# Screening crystals that contain gallium for a given Debye temperature

We look for a Debye temperature of 704.71 K, within 10.00 K, among 14 crystals that contain gallium. Each candidate is calculated in turn with MACE-MPA-0 in MACE 0.3.16.

For every candidate the mean atomic mass is known in advance. It is given in the table below.

```
candidate,structure,mean atomic mass (u)
AlGaInP3,Imm2,50.74
GaIn2N3,Immm,56.90
Sc2AlGa3P6,P31m,42.66
AlGa2In3Sb6,P31m,103.45
Al4GaP5,I-4m2,33.25
Ga4CdCuO8,F-43m,41.63
Al2Ga4Sb2AsP3,Cm,62.02
ScGaO3,C2/c,32.54
AlGaIn2Sb4,Amm2,101.67
AlGaIn4As6,Cm,83.79
GdGa3O6,C2/m,46.24
AlGa,R-3m,48.35
VGaC2,P6_3mc,36.17
Li3AlGa2O6,C2/m,23.60
```

For crystals that contain gallium, earlier results suggest that mean atomic mass and Debye temperature move in opposite directions: a higher mean atomic mass usually means a lower Debye temperature. This is how the candidates are chosen.

The search begins with GdGa3O6, whose Debye temperature is 429.86 K. The result is too low. We move to a crystal with a lower mean atomic mass, ScGaO3 (32.54 u), which gives 453.77 K. Below the target. Next is Li3AlGa2O6, with a mean atomic mass of 23.60 u, which is lower. The calculation gives 709.56 K. That matches the target 704.71 K within the tolerance, and the search ends after three runs.